Searching crystals of two elements for a given volume per atom

Candidates: 8 crystals of two elements. Target volume per atom: 18.7 Å³, within 0.8 Å³. Method: vdW-DF in VASP, one candidate at a time. For every candidate, the mean atomic mass is already known:

```
candidate            mean atomic mass (u)
NbRh (P4/mmm)                          98
Au2Pb (cubic Laves)                   200
GaP (zinc blende)                      50
TaF3 (ReO3 type)                       59
HgTe (zinc blende)                    164
LaTe (rock salt)                      133
HgSe (zinc blende)                    140
AlRu (CsCl type)                       64
```

Earlier results for crystals of two elements show a trend. Those with a higher mean atomic mass mostly have a larger volume per atom. This guides the choice.

First up: HgTe, with a calculated volume per atom of 39.2 Å³.

That is too high. The next candidate has a lower mean atomic mass: TaF3, at 59 u. It gives 18.1 Å³.

This is the crystal that was looked for. The search took two runs.